# Finding a target ionisation energy among films with (110) faces

We calculate the ionisation energy of 10 films with (110) faces one by one with PBEsol in Quantum ESPRESSO 7.5 until one lands within 0.20 eV of 3.74 eV.

We already know the band gap of each candidate from earlier calculations, listed here.

\begin{tabular}{lrrr}
\hline
candidate & crystal structure & film & band gap (eV) \\
\hline
TaNO(110) & P2\_1/c & 7.0 Å & 1.746 \\
Cs2SiF6(110) & Fm-3m & 12.5 Å & 6.569 \\
CdO(110) & zinc blende & 9.0 Å & 0.485 \\
CsBrF(110) & I4/mmm & 9.1 Å & 2.625 \\
LaSO(110) & Cmce & 8.0 Å & 1.914 \\
ZnCdTe2(110) & I-42d & 4.5 Å & 2.150 \\
Sc4AlN5(110) & I4/mmm & 8.8 Å & 0.336 \\
CsI(110) & CsCl type & 6.4 Å & 3.537 \\
TiO2(110) & C2/m & 3.6 Å & 3.192 \\
SiSn(110) & zinc blende & 6.4 Å, H-capped & 1.406 \\
\hline
\end{tabular}

The choice draws on earlier results for films with (110) faces: where the band gap is larger, the ionisation energy is mostly higher as well. We start with CsBrF(110), which gives 5.70 eV. The result exceeds the target. We move to a smaller band gap and take Sc4AlN5(110) (0.336 eV), which yields 3.61 eV. This crystal fits the target of 3.74 eV, and the search stops here.